For MgO (rock salt), I searched for the share of Mg replaced by Cd that sets its Poisson's ratio to 0.313, within 0.009, using PBE+D3 in CP2K. I could only run the calculations at 0, 25, 50, 75 and 100 %, so the answer has to come from those settings.

My first run, at 0 %, gives 0.171. Because I had started at an extreme setting and fallen short, there was only one direction left to go. I moved to 50 % and obtained 0.284. Still not there, although the trend is right. A step further, to 75 %, gives 0.316. Since this is within the tolerance, there was no need for another run.

For completeness, here are all the runs described above, in the order I made them.

```
share replaced (%)	Poisson's ratio
0	0.171
50	0.284
75	0.316
```